The question here is at which pressure the lattice parameter c of GeO2 (rutile) reaches 2.8635 Å, within 0.0006 Å. I answered it with PET-MAD-S 1.6 calculations in UPET. The set of possible settings is 0, 1.5, 3 and 6 GPa, and no others can be run.

The first calculation is at 0 GPa. The result is 2.8696 Å. So far the result is too high. Since pressure usually shortens the lattice parameters, the next setting should be 1.5 GPa. The run with 1.5 GPa gives 2.8666 Å. A straight line through the last two runs reaches the target at about 3.0 GPa. The nearest available setting is 3 GPa. It gives 2.8636 Å. The result matches 2.8635 Å within the tolerance. So the search stops after three runs.